I need the thickness of a film with (001) faces at which KNaTe (Pnma) has a mean nearest-neighbour distance of 3.2080 Å, with a tolerance of 0.0050 Å. To find it I ran PBE calculations in GPAW 26.7.0 at several settings. My runs are limited to 4.7, 9.4, 14.1 and 18.8 Å.

The first run, at 4.7 Å, gives 3.1355 Å. I began at one end of the available settings. The value was too low, so the only settings left to try were on one side, and I continued with 14.1 Å. It gave 3.2063 Å. The result is within tolerance of the target, so no further runs are needed. Total: two runs.